Which of 9 crystals of space group I4/mmm had an elastic constant C11 of 55 GPa, within 10 GPa? To find out, we calculated the elastic constant C11 of one candidate at a time, using PET-OMAD-S in UPET. Before starting, we collected the volume per atom of every candidate from earlier calculations, as shown in the following table.

\begin{tabular}{lr}
\hline
candidate & volume per atom (Å³) \\
\hline
YSc2GaN4 & 11.66 \\
YRu2P2 & 15.23 \\
NaLi2Ga2 & 20.57 \\
Y2Sc2BN5 & 12.01 \\
KCu2Se2 & 20.64 \\
V2Al & 13.86 \\
Hf2TiN3 & 10.80 \\
LaNi2B2C & 11.44 \\
V2In & 15.56 \\
\hline
\end{tabular}

We used a trend seen in earlier results for crystals of space group I4/mmm: those with a larger volume per atom mostly had a lower elastic constant C11. This guided which candidate we picked. We began with LaNi2B2C and obtained an elastic constant C11 of 256 GPa. The last value was too high, so we looked for a larger volume per atom. With 15.56 Å³, V2In fit, and it gave 204 GPa. Too high. We moved to a crystal with a larger volume per atom and chose NaLi2Ga2, at 20.57 Å³. Its result was 61 GPa. This crystal met the target of 55 GPa within the tolerance, so we stopped.